## Finding the share of S replaced by Se at which NbCu3S4 (P-43m) reaches a target volume per atom

Calculations with SevenNet-l3i5 in SevenNet are used to locate the share of S replaced by Se at which NbCu3S4 (P-43m) has a volume per atom of 21.137 Å³, within 0.100 Å³. Calculations are available only at 0, 25, 75 and 100 %.

At 100 %, the starting point, the value is 23.239 Å³. A value that is too high at the extreme setting of the range leaves only one direction open. The search continued with 75 % and obtained 22.741 Å³. Since the last step did not go far enough, the setting is advanced to 0 %, which yields 21.114 Å³. This meets the target 21.137 Å³ within the tolerance, and no further run is needed. Interpolation between the runs places the exact value of 21.137 Å³ at about 1.1 %.